There are 12 films that contain scandium to choose from. We want one whose ionisation energy is 6.7 eV, to within 0.1 eV. The ionisation energy is calculated for each candidate in turn, with VASP at the PBEsol level. All calculations start from structures relaxed with PBE.

The band gap of every candidate is already known from earlier calculations. Here they are.

```
candidate        crystal structure    film  band gap (eV)
ScN(110)                 rock salt   9.6 Å          0.415
ScAlO3(11-20)                  R3c  10.2 Å          3.855
YSc2AlN4(010)                 C2/m   8.0 Å          0.929
KScTeS(11-20)                  R3m   8.1 Å          1.575
Sc2Te2Se(11-20)              P-6m2   4.4 Å          0.392
ScNbO4(001)                 I4_1/a   5.3 Å          3.698
LiScS2(11-20)                 R-3m   5.5 Å          1.005
ScAl2N3(0001)                P-3m1  12.7 Å          2.702
YScO3(11-20)                  P3m1   3.5 Å          3.160
YScInN3(11-20)                P3m1  10.1 Å          0.965
YSc2N3(010)                   Immm   4.7 Å          0.447
Sc2SeC(11-20)                 R-3m   3.5 Å          1.509
```

Earlier results for films that contain scandium show a trend. Those with a larger band gap mostly have a higher ionisation energy. We use this to guide the choice.

First up is KScTeS(11-20), with an ionisation energy of 4.5 eV. The result is below the target. The next candidate should have a larger band gap. We take ScAlO3(11-20), whose band gap is 3.855 eV, and get 6.7 eV. The result is close enough to the target. So this crystal is the one we wanted.